The search covers 16 nitrogen-doped crystals, looking for a substitution energy of 1.1 eV give or take 0.2 eV. Each candidate is calculated in turn, with PET-OMat-S+D3(BJ) in UPET 0.3.1. From earlier calculations, the candidates have the following values of distance to the site's neighbours.

| candidate | crystal structure | defect | mean distance to neighbours (Å) |
|---|---|---|---|
| WMoTeS3 | P3m1 | N-doped, cell of 24 atoms | 2.054 |
| ZrSnSe2S2 | P3m1 | N-doped, cell of 24 atoms | 2.184 |
| ZrHfTiS6 | P3m1 | N-doped, cell of 36 atoms | 2.071 |
| C | – | N-doped, sheet, cell of 32 atoms | 1.407 |
| Al2CS | R3m | N-doped, −3.6% biaxial strain in the (0001) plane, cell of 28 atoms | 1.941 |
| SnSeS | P3m1 | N-doped, cell of 36 atoms | 2.199 |
| Ga3As2P | P3m1 | N-doped, cell of 24 atoms | 2.084 |
| HgS | P3_221 | N-doped, cell of 24 atoms | 2.112 |
| TiSnS4 | P-3m1 | N-doped, −0.8% biaxial strain in the (0001) plane, cell of 24 atoms | 1.949 |
| Mg4Te2SeS | Amm2 | N-doped, cell of 32 atoms | 2.042 |
| SiC | wurtzite | N-doped, cell of 36 atoms | 1.900 |
| Zn2SeS | P6_3mc | N-doped, cell of 32 atoms | 1.980 |
| In4TeSe2S | P3m1 | N-doped, cell of 32 atoms | 2.170 |
| Mo2TeSe3 | P3m1 | N-doped, −1.5% biaxial strain in the (0001) plane, cell of 24 atoms | 1.993 |
| GaInSbP | P3m1 | N-doped, cell of 32 atoms | 2.215 |
| PtSnSe2S2 | P3m1 | N-doped, cell of 24 atoms | 2.189 |

In earlier results for nitrogen-doped crystals, the substitution energy was mostly higher where the distance to the site's neighbours was larger. This rule, limited to nitrogen-doped crystals, informs the selection.

For N-doped Al2CS, the first candidate, the substitution energy is −2.5 eV.

Too low. The next candidate should have a larger distance to the site's neighbours, so N-doped GaInSbP (2.215 Å) is tried. It gives 1.0 eV.

This crystal is the one sought. The search is complete after two runs.